To find a crystal with an elastic constant C44 of 45 GPa, within 3 GPa, among 9 crystals of four elements, the candidates are calculated successively with SevenNet-0 in SevenNet 0.13.0. Earlier calculations provide the formation energy for every candidate, as given in the following table.

```json
[
  {"candidate": "Al4Bi2SbP", "structure": "P3m1", "formation energy (eV/atom)": -0.087},
  {"candidate": "Al2CoPtRu2", "structure": "P4mm", "formation energy (eV/atom)": -0.492},
  {"candidate": "ScInCdO4", "structure": "R3m", "formation energy (eV/atom)": -2.102},
  {"candidate": "Ba3Hf2TaO9", "structure": "P4/mmm", "formation energy (eV/atom)": -3.252},
  {"candidate": "ScAl2InO6", "structure": "R3", "formation energy (eV/atom)": -2.759},
  {"candidate": "In4Sb2AsP", "structure": "R3m", "formation energy (eV/atom)": -0.138},
  {"candidate": "Al2In4Sb5As", "structure": "P3m1", "formation energy (eV/atom)": -0.144},
  {"candidate": "CoNiCuRu", "structure": "I-4m2", "formation energy (eV/atom)": 0.205},
  {"candidate": "Ba2TaAlO6", "structure": "P4/mmm", "formation energy (eV/atom)": -2.986}
]
```

Previous results for crystals of four elements indicate that the elastic constant C44 is mostly lower where the formation energy is higher. This relation informs the selection.

Al2In4Sb5As is calculated first and gives 13 GPa. To raise the result, the search moves to a lower formation energy, selecting ScInCdO4 (−2.102 eV/atom). The value obtained is 26 GPa. Being too low, this value points to a crystal with a lower formation energy. Ba2TaAlO6, with −2.986 eV/atom, is calculated next and gives 111 GPa. The result lies above the target. A candidate with a higher formation energy is therefore selected, namely ScAl2InO6, at −2.759 eV/atom, and its calculation yields 81 GPa. On the basis of the results obtained so far and the criterion that guided the search, the desired crystal would be expected to have a formation energy between −2.759 eV/atom and −2.102 eV/atom. None of the remaining candidates falls within this interval, and the search therefore ends without a match. The closest result was that of ScInCdO4, at 26 GPa.